## Search over biaxial strain in the (001) plane for a target minimum direct gap of AlGa2As3 (Imm2)

The question addressed is at which biaxial strain in the (001) plane the minimum direct gap of AlGa2As3 (Imm2) reaches 0.69 eV, within 0.01 eV. This is answered by LDA calculations in Quantum ESPRESSO. Before the values were calculated, the structures were relaxed with PBEsol. The choice of setting is confined to -0.8, 0, +0.8 and +1.6 %, as runs cannot be performed anywhere else.

A first run was made at 0 %, giving 0.66 eV.

The result is too low. Since one run does not show which way to go, a second run was made at +0.8 %, giving 0.55 eV.

Since the last step moved away from the target, a run on the other side, at -0.8 %, was made and gave 0.69 eV.

The tolerance is met, so the search is ended here.